The question addressed is which of 12 crystals of space group P-4m2 has a formation energy of -1.13 eV/atom, within 0.10 eV/atom. The formation energy is calculated one candidate at a time with PBE in CP2K. The following table lists the volume per atom of the candidates, taken from earlier calculations.

| candidate | volume per atom (Å³) |
|---|---|
| ReW7 | 16.14 |
| Zr2HfNbO8 | 11.31 |
| HfSiGe2 | 25.45 |
| Hf2SiGeSe2 | 18.67 |
| ZrSnTe4 | 33.01 |
| YTaO4 | 11.58 |
| NbW7 | 16.52 |
| ScNbO4 | 10.84 |
| HfTiS4 | 19.32 |
| Mn2TeSe | 29.60 |
| Cs2Pb2Br3Cl3 | 41.24 |
| TaInO4 | 11.56 |

Among crystals of space group P-4m2, a larger volume per atom has mostly been found together with a higher formation energy in earlier results. The choice of the next candidate is guided by this.

A first calculation was made for Zr2HfNbO8, giving -3.16 eV/atom.

To bring the result up, a candidate with a larger volume per atom is needed. The next calculation is for HfSiGe2, with a volume per atom of 25.45 Å³, and gives 0.38 eV/atom.

A linear estimate from the last two results places the target near a volume per atom of 19.42 Å³. The closest remaining candidate is HfTiS4, at 19.32 Å³, for which -1.18 eV/atom was obtained.

The result matches the target, -1.13 eV/atom, and this crystal is accepted. The search is completed after three runs.